Calculations with PBEsol in VASP were used to find the thickness of a hydrogen-capped film with (001) faces that brings the electron affinity of Ge (diamond) to 3.562 eV within 0.030 eV. The computed settings are restricted to 4.3, 8.5, 12.8 and 17.1 Å.

A first run was made at 12.8 Å. It gives 3.675 eV. Since the result exceeds the target and one run does not indicate the direction, a second calculation was made at 17.1 Å. It yields 3.773 eV. The value departed further from the target. The next run was therefore made at 8.5 Å, on the other side, and yields 3.554 eV. The result agrees with the target of 3.562 eV within the tolerance, so no further runs were made.